We look for a crystal with a mean nearest-neighbour distance of 2.87 Å, allowing 0.03 Å, among 13 crystals of space group Amm2. One candidate at a time is calculated with MACE-MPA-0 in MACE 0.3.16. Before the search begins, the mean atomic mass is already available for every candidate, as shown below.

| candidate | mean atomic mass (u) |
|---|---|
| CaNb2PbO6 | 52.91 |
| LaHfCoAu | 143.33 |
| KTi2AlO6 | 25.78 |
| Ag8SbAs3 | 100.79 |
| NaLaHf2Te6 | 128.45 |
| MgGeO2 | 32.23 |
| GeSn4C3 | 72.94 |
| TiAlSi | 34.31 |
| NaLaZr2O6 | 44.03 |
| Ga2FeAg | 75.79 |
| BaCa3Zn2N4 | 44.44 |
| Zn4TeS3 | 60.66 |
| W2Mo2Si5Ge3 | 76.49 |

To choose among the candidates, we use what earlier results for crystals of space group Amm2 show: a higher mean atomic mass mostly comes with a larger mean nearest-neighbour distance. For KTi2AlO6, the first candidate, the calculated mean nearest-neighbour distance is 1.88 Å. Since the result lies below the target, we turn to a crystal with a higher mean atomic mass. This is NaLaHf2Te6, at 128.45 u, and it gives 2.88 Å. That is within the tolerance of the target, and this crystal is the one we wanted.